Among 11 crystals of two elements, a crystal with a minimum direct gap of 5.48 eV, to within 0.20 eV, was sought. Candidates were calculated one after another with LDA, using Quantum ESPRESSO 7.5. The crystal structures had been relaxed beforehand with HSE06.

The candidates are listed below together with their mean atomic mass, which was known in advance.

```
candidate	mean atomic mass (u)
ZnS (P6_3mc)	48.7
Al2O3 (R-3c)	20.4
HfO2 (Pca2_1)	70.2
SiO2 (P4_12_12)	20.0
ZrO2 (P4_2/nmc)	41.1
CdTe (wurtzite)	120.0
La2O3 (P-3m1)	65.2
HfSe2 (Pca2_1)	112.1
ZnTe (P6_422)	96.5
In2O3 (R-3c)	55.5
SrN6 (Fddd)	24.5
```

Earlier work on crystals of two elements had shown a general tendency for a higher mean atomic mass to accompany a smaller minimum direct gap, and the search followed this tendency. Starting with La2O3, the calculation gave 3.83 eV. To raise the result, a candidate with a lower mean atomic mass was selected, namely ZrO2 (41.1 u). It gave 4.09 eV. Being too low, the result led to the choice of SiO2, a crystal with a lower mean atomic mass of 20.0 u, which yielded 5.43 eV. This crystal satisfied the requirement of 5.48 eV, and the search closed after three runs.